Here the question is at what pressure the lattice parameter a of Hf2WMoN4 (C2/m) comes to 12.626 Å within 0.002 Å, and it is answered by r2SCAN calculations run in VASP. Only the settings 0, 1.5, 3 and 4.5 GPa were accessible in the calculations.

The search begins at 1.5 GPa, where the result is 12.654 Å. It is known that pressure usually shortens the lattice parameters. With the current value too high, 3 GPa is chosen next and yields 12.640 Å. Next, 4.5 GPa is chosen as the available setting nearest to 4.5 GPa, where a straight line through the last two results meets the target. It gives 12.626 Å. That is close enough to 12.626 Å, and the search concludes after three runs.